The aim is the pressure at which HfSn3Se8 (Cmmm) has a lattice parameter c of 5.1892 Å (tolerance 0.0030 Å). Runs were done with PBEsol in VASP 6.6.1. There are no runs outside 0, 0.5, 1 and 2 GPa, so intermediate settings cannot be checked.

The initial calculation at 0 GPa gives 5.2080 Å. The last value is too high, and pressure usually shortens the lattice parameters. The next setting is therefore 1 GPa, with a result of 5.1806 Å.

A straight line through the last two runs hits the target at about 0.69 GPa. The nearest available setting is 0.5 GPa, which gives 5.1894 Å. That is within the tolerance of the target, so the search stops here after three runs.